For Ti3WSi4 (Pmm2), I need the pressure that brings the density to 6.348 g/cm³, within 0.020 g/cm³. The runs use r2SCAN in VASP. Only 0, 2, 4, 6 and 8 GPa can be computed, so I stay with those.

First run, at 0 GPa: 6.188 g/cm³.

The value so far is too low. Since pressure raises the density, I moved to 4 GPa, which gave 6.344 g/cm³. That is within the tolerance, so I stop here.